The question is which pressure gives B2PN (Amm2) a lattice parameter a of 6.6839 Å, within 0.0200 Å. Runs at several settings with r2SCAN+D3(BJ) in the unnamed plane-wave code answer it. For reference, the available settings are 0, 1, 2 and 3 GPa, and no others.

We begin at 0 GPa, which gives 7.0522 Å.

The value so far is too high. Since pressure usually shortens the lattice parameters, the next run moves to 2 GPa, which gives 6.6860 Å. With this, the target of 6.6839 Å is reached within the tolerance, and no further runs are needed.